# Search over biaxial strain in the (001) plane for a wanted strain normal to the plane of CdSiP2 (I-42d)

The aim was to find the biaxial strain in the (001) plane at which the strain normal to the plane of CdSiP2 (I-42d) reached 0.8 %, within 0.2 %. Calculations with PBEsol in VASP 6.6.1 were used to answer this. Only the settings -1.5, -0.75, +0.75 and +1.5 % were available for the runs.

A first calculation was made at -1.5 %. The result was 1.8 %. Because a crystal that is stretched in a plane usually gets thinner across it, a result that was too high indicated which side to search next. The workflow ran -0.75 % and obtained 0.9 %. The tolerance was met at this point, and the search ended.